To locate the biaxial strain in the (0001) plane that brings the effective electron mass of Sc4GeTe7 (P-3m1) to 0.618 mₑ (tolerance 0.004 mₑ), we carried out a series of rev-vdW-DF2 calculations with Quantum ESPRESSO. Calculations are available only at the following settings: -0.8, 0, +0.8 and +1.6 %.

The first setting, 0 %, gives a value of 0.585 mₑ. As the result lies below the target and a single run does not indicate which way to proceed, we tried -0.8 %, which gives 0.556 mₑ. Drawing a straight line through the two most recent runs gives an estimate of about +0.91 %. The nearest setting available is +0.8 %, which yields 0.615 mₑ. This agrees with the target of 0.618 mₑ within the tolerance, and the search ends after three runs.